This search looks for the biaxial strain in the (001) plane that gives Al8Se5S3 (Pm) a band gap of 1.143 eV, within 0.008 eV. Each run is a calculation with PBE+D3(BJ) in the unnamed plane-wave code. Runs were possible at a fixed set of values, namely 0, +0.8, +1.6 and +2.4 %.

A first run at 0 % returns 1.192 eV. The first result, from an end of the range, was too high. All remaining settings lie on one side of it. The next choice is +1.6 %. That run returns 1.092 eV.

A linear estimate from the last two runs puts the target near +0.78 %. We run at +0.8 %, the nearest setting. The result is 1.141 eV. That is within the tolerance, so the search ends here.

The table that follows sums up the runs, from first to last.

| strain (%) | band gap (eV) |
|---|---|
| 0 | 1.192 |
| 1.6 | 1.092 |
| 0.8 | 1.141 |